I looked for the pressure that brings the lattice parameter a of Si4Ge2PbC3 (R3m) to 3.096 Å, within 0.003 Å, using r2SCAN+rVV10 in VASP 6.6.1 and trying one setting after another. The settings open to us are 0, 2, 4, 6 and 8 GPa, and no other values can be run.

My starting point was 0 GPa, and the result there was 3.157 Å.

The value so far was too high, and since pressure usually shortens the lattice parameters, the next setting had to lie on the side that corrects this. I chose 4 GPa, which gave 3.126 Å.

Drawing a straight line through the last two results puts the target at roughly 7.9 GPa. The closest setting I could use was 8 GPa, and there the result was 3.097 Å.

Since this lies within the tolerance, the search was complete after three runs.